Target: a density of 5.26 g/cm³ for ZrO2 (rutile), within 0.01 g/cm³. Setting varied: biaxial strain in the (001) plane. Method: rigid-ion Morse in LAMMPS 22 Jul 2025. Values are available at -1, -0.5, 0, +0.5 and +1 %. Other settings have no entries.

We start at 0 %. This gives 5.33 g/cm³.
The current value is too high. The next setting is +0.5 %, because stretching a crystal usually lowers its density. The result is 5.30 g/cm³.
A straight line through the last two runs reaches the target at about +1.17 %. The nearest available setting is +1 %. It gives 5.26 g/cm³.
That is within the tolerance. In total the search took three runs.